Calculations with PBEsol in VASP 6.6.1 were used to establish the share of In replaced by Al at which Ga3InN4 (Cm) attained a band gap of 2.4 eV, with a tolerance of 0.1 eV. The grid of settings comprised 0, 33.3, 66.7 and 100 % only.

The first run, at 33.3 %, gave 1.5 eV. A second run was needed to determine the direction, because the value was too low. At 0 % it gave 1.0 eV. A straight line through the last two runs reached the target at about 93 %. The nearest available setting was 100 %, which gave 2.4 eV. This lay close enough to the target of 2.4 eV, and the search stopped after three runs.